Finding the pressure that gives ScCuS2 (P3m1) a target volume per atom

We ask at which pressure the volume per atom of ScCuS2 (P3m1) reaches 17.8 Å³, within 0.1 Å³, and answer with PBE calculations in VASP. Runs are available at 0, 1.5, 3 and 6 GPa and at no other setting.

Our first run uses 1.5 GPa and returns 18.1 Å³. With the value too high, the study turns to the side that the physics favours, because pressure lowers the volume per atom. It runs 6 GPa and obtains 17.3 Å³. From the last two runs, a linear estimate puts the target at about 3.2 GPa. The run at 3 GPa, the nearest available setting, returns 17.8 Å³. The result lies within the tolerance, which ends the search after three runs.